Which strain along [001] under uniaxial stress gives NiWPb2O6 (Fm-3m) a uniaxial stress of -3.499 GPa, within 0.300 GPa? Calculations with MACE-MPA-0 in MACE will tell us. Before guessing, remember that the setting can only be -2, -1, +1 and +2 %, because those are the runs we are able to do.

We start at -1 % and get -1.656 GPa. So far the result is too high. We know that more stretching needs more tensile stress. That points us to -2 %, which comes out at -3.485 GPa. Close enough to -3.499 GPa, and the search ends after two runs.